For RbAlCuN2 (P-4m2), a volume per atom of 17.135 Å³ is wanted, within 0.030 Å³. The biaxial strain in the (001) plane that gives it is found from PBE calculations in Quantum ESPRESSO. Only the settings -1, -0.5, 0, +0.5 and +1 % are available for runs.

The starting point is 0 %. There, 17.219 Å³ is found.

The present value is too high. The side to search is set by a known relation: stretching a crystal usually gives it more volume. Accordingly −1 % is used. It yields 16.980 Å³.

By a linear estimate, about −0.35 % is needed. This is rounded to −0.5 %. There, 17.121 Å³ is obtained.

The tolerance is met, so no further runs are needed.